Crystals of space group P6_3/mmc screened for band gap

We look for a band gap of 2.313 eV, within 0.070 eV, among 10 crystals of space group P6_3/mmc. Each candidate gets its own HSE06@PBE calculation in GPAW. All structures come from an earlier relaxation with rVV10.

For guidance, here is the known mean atomic mass of each candidate:

| candidate | mean atomic mass (u) |
|---|---|
| BN | 12.4 |
| MoSe2 | 84.6 |
| WSe2 | 113.9 |
| GaN | 41.9 |
| WO2 | 71.9 |
| MoS2 | 53.4 |
| WTe2 | 146.3 |
| WS2 | 82.7 |
| AlN | 20.5 |
| GaP | 50.3 |

We rely on a trend seen in crystals of space group P6_3/mmc. There, the band gap is mostly smaller when the mean atomic mass is higher. The trend applies only to crystals of space group P6_3/mmc.

The search begins with MoSe2. The result is 1.269 eV.

The result is below the target, so we pick a crystal with a lower mean atomic mass. This is GaP, with 50.3 u. It yields 1.232 eV.

The result for GaP moved away from the target, against the rule of thumb. So the mean atomic mass is not all that counts. The search continues. Since the result is too low, the next choice is BN, with a lower mean atomic mass of 12.4 u. The calculation gives 4.886 eV.

A linear estimate from the last two results points to a mean atomic mass of about 39.1 u. The closest candidate left is GaN, with 41.9 u. Its result is 2.301 eV.

This crystal is the one we were looking for. The search ends after four runs.